# Dependence of the lattice parameter c of Si5Ge3Sn2C4 (R3m) on pressure

At which pressure does Si5Ge3Sn2C4 (R3m) attain a lattice parameter c of 77.50 Å, within 0.07 Å? The question was addressed by a series of r2SCAN+rVV10 calculations in VASP 6.6.1. The runs are restricted to the settings 0, 0.5, 1 and 1.5 GPa.

Starting at 0 GPa gave 78.48 Å.

Because pressure usually shortens the lattice parameters, a result that is too high indicates on which side the next setting lies. 0.5 GPa was therefore run, giving 78.02 Å.

A straight line through the last two runs reaches the target at about 1.07 GPa. The nearest available setting, 1 GPa, gave 77.63 Å.

Since the target was approached but not reached, the setting was taken further to 1.5 GPa, where 77.29 Å was obtained.

Between 1 GPa and 1.5 GPa, two adjacent settings, the target of 77.50 Å is crossed, but neither result is close enough to it. The nearest value is 77.63 Å, for 1 GPa. By linear interpolation, the target would be reached at about 1.19 GPa.